## Identification of a crystal with a given minimum direct gap among crystals that contain barium

The aim is to identify, among 13 crystals that contain barium, a crystal with a minimum direct gap within 0.200 eV of 6.600 eV. The minimum direct gap is obtained with HSE06@PBE in GPAW 26.7.0 for a single candidate at a time. Structural relaxation preceded these calculations and was carried out with PBEsol. The mean atomic mass is already known for each candidate and is listed below:

```
candidate,structure,mean atomic mass (u)
BaBr2,Pnma,99.05
BaSnO2,P2_1/c,72.01
BaZrB2O6,R-3,34.62
Ba3Te2Se,P-6m2,124.36
BaZrPb2O7,Imma,68.63
BaHf2O5,C2/m,71.79
BaI2,Pnma,130.38
BaMgZrHfO6,Pmmm,52.73
BaCaF4,R-3m,42.23
BaNa2MgP2O8,P-3m1,28.40
BaSnS2,P2_1/c,80.04
Ba2LaNbO6,Pmm2,60.25
Ba2CaWO6,Fm-3m,59.46
```

The selection is guided by a trend found earlier for crystals that contain barium: those with a higher mean atomic mass tend to have a smaller minimum direct gap. Starting with Ba2CaWO6, one obtains a minimum direct gap of 4.670 eV. As the result falls short of the target, the next candidate should have a lower mean atomic mass. BaZrB2O6, with 34.62 u, gives 6.476 eV. This value agrees with the target of 6.600 eV within the tolerance, so this crystal is the one sought.